The task is to find, among 13 crystals that contain nitrogen, a crystal with a band gap of 0.94 eV, within 0.09 eV. We calculate the band gap for one candidate after another, with rev-vdW-DF2 in CP2K. The crystal structures used here had been relaxed beforehand with PBE. We already know the mean atomic mass of each crystal, and the table gives these values.

| candidate | structure | mean atomic mass (u) |
|---|---|---|
| Y4Sc2AlInN8 | P1 | 43.7 |
| Y2ScAlN4 | Cm | 38.2 |
| Al4As3N | I-42m | 43.3 |
| HfW3Mo2N6 | C2/m | 83.8 |
| YScInN3 | P-3m1 | 48.5 |
| SiGe5N8 | Pm | 35.9 |
| ScAl2Ga4InN8 | I-4m2 | 37.8 |
| Ge3Sn3N8 | R3 | 49.0 |
| AlBPN | P3m1 | 20.7 |
| TaNbN2 | Pmc2_1 | 75.5 |
| ScAlGaBN4 | Aem2 | 26.1 |
| Sc3InN4 | P-43m | 38.2 |
| Ti5V2C2N5 | R3m | 31.1 |

Among crystals that contain nitrogen, a higher mean atomic mass has mostly gone together with a smaller band gap in earlier results. This helps us decide which candidate to try next.

1. For TaNbN2, the first crystal we calculate, the band gap is 0.00 eV.
2. That lies below the target, so we look for a lower mean atomic mass. The choice is Ge3Sn3N8, whose mean atomic mass is 49.0 u, and the result is 0.53 eV.
3. The last two results give a linear estimate. The target should lie at a mean atomic mass of about 28.5 u. Among those left, ScAlGaBN4 is closest at 26.1 u. It yields 2.79 eV.
4. From a linear estimate based on the last two runs, the target should lie at a mean atomic mass near 44.8 u. The closest candidate left is Y4Sc2AlInN8, with 43.7 u. Its result is 0.96 eV.

Since this falls within the tolerance, this crystal is the answer, found after four runs.